**Finding the strain along [1-100] under uniaxial stress that gives TaSiC2 (R3m) a set Fermi velocity**

GPAW calculations with PBE guide the search. The target is a Fermi velocity of 3.582 ×10⁵ m/s for TaSiC2 (R3m), within 0.007 ×10⁵ m/s. We vary the strain along [1-100] under uniaxial stress. We can run the calculation only at -2.4, -1.6, -0.8 and 0 %.

The search starts at 0 %, with a result of 3.636 ×10⁵ m/s. The first run used a setting at one end of the range and gave a value that is too high. Only settings on one side remain. The next run therefore uses −1.6 %, which gives 3.565 ×10⁵ m/s. Between −1.6 % and 0 % the value crosses the target. At −0.8 %, inside this range, we find 3.601 ×10⁵ m/s. The search ends without a match. Results for −1.6 % and −0.8 % bracket the target of 3.582 ×10⁵ m/s, but both miss the tolerance. We report −1.6 % as the closest, at 3.565 ×10⁵ m/s. Linear interpolation puts the target near −1.22 %.